## Matching a desired Young's modulus within a set of crystals that contain germanium

Which of 10 crystals that contain germanium has a Young's modulus of 348.2 GPa, within 10.0 GPa? We answer this by calculating candidates one by one with GFN1-xTB in tblite. Earlier calculations give the volume per atom for every candidate, as listed in the following table.

\begin{tabular}{lrr}
\hline
candidate & structure & volume per atom (Å³) \\
\hline
Si4GeSn & C222 & 23.77 \\
Si4GePbN8 & F-43m & 10.14 \\
SiGe3C4 & P-43m & 12.07 \\
Si5Ge5Sn2 & Cm & 24.34 \\
Si4GePbN8 & R3m & 9.99 \\
Ge6SnPb & Pm & 27.18 \\
Si2Ge3Sn & C222\_1 & 24.41 \\
Si4Ge5Sn & R3m & 24.00 \\
Ge4Sn & I-4m2 & 25.81 \\
Si2Ge3Sn & I-4m2 & 24.54 \\
\hline
\end{tabular}

In earlier results for crystals that contain germanium, the volume per atom and the Young's modulus mostly move in opposite directions, those with a larger volume per atom having a lower Young's modulus. We follow this trend in choosing. The search opens with Si5Ge5Sn2, whose Young's modulus is 86.5 GPa. The value lies below the target, so the next candidate should have a smaller volume per atom. We choose Si4GePbN8 (R3m) (9.99 Å³) and obtain 345.4 GPa. It matches the target of 348.2 GPa, and the search stops with this crystal.